## Searching crystals that contain zinc for a wanted band gap

Question: which of these 15 crystals that contain zinc reaches a band gap of 1.27 eV, within 0.10 eV? We answer it with HSE06 in the unnamed plane-wave code, one candidate per run. We did not relax the structures with the same method. The relaxation was done before, with PBEsol.

The table below lists the known mean atomic mass of each candidate.

| candidate | structure | mean atomic mass (u) |
|---|---|---|
| Zn4Cd3SnO8 | Cm | 52.84 |
| ScZnAu6 | Cmmm | 161.52 |
| ZnCdTe2 | P-4m2 | 108.25 |
| ZnAu2SnSe4 | Ama2 | 111.74 |
| ZnSiO3 | Cm | 28.29 |
| MgZn4O5 | R3m | 36.58 |
| Zn2CdHgTe2Se2 | Pm | 107.11 |
| ZnCu2O4 | I4_1/amd | 36.64 |
| ZnSn3O4 | P-1 | 60.69 |
| MgZnW2O6 | R3 | 55.34 |
| MgZn3O4 | P3m1 | 35.56 |
| MgZn4S5 | R3m | 44.61 |
| Sr2ZnAsP | Cmc2_1 | 69.30 |
| Sr2Zn3As2O2 | I4/mmm | 61.47 |
| ScZn2Te3H | P-6m2 | 79.93 |

We use a trend from earlier results. In crystals that contain zinc, a higher mean atomic mass usually comes with a smaller band gap.

For ZnAu2SnSe4, the first candidate, the band gap is 0.00 eV. This falls short. We try Sr2ZnAsP, with a lower mean atomic mass of 69.30 u. It gives 1.32 eV. This is the crystal we were looking for.